At which biaxial strain in the (100) plane does the volume per atom of YTaO4 (P2/c) reach 12.22 Å³, within 0.02 Å³? We answer this with PET-MAD-S 1.6+D3(BJ) calculations in UPET. You can only run the calculation at the following settings: -1, -0.5, 0, +0.5 and +1 %.

The calculation at −0.5 % comes out at 12.06 Å³. At this point the result is too low, and stretching a crystal usually gives it more volume. The search therefore continues with +0.5 %, which yields 12.21 Å³. The result is within the tolerance, and the search is finished after two runs.